The question here is at which biaxial strain in the (010) plane the mean nearest-neighbour distance of YInN2 (Cm) reaches 2.356 Å, within 0.002 Å. We answer it with PET-MAD-S 1.6+D3(BJ) calculations in UPET 0.3.1. The available settings are 0, +1.2, +2.4 and +3.6 %, and no others can be run.

The first result, at 0 %, is 2.340 Å.

The value so far is too low. Since stretching a crystal usually moves its atoms apart, the next setting to try is +1.2 %, and it gives 2.356 Å.

That lands within the tolerance, so we are done after two runs.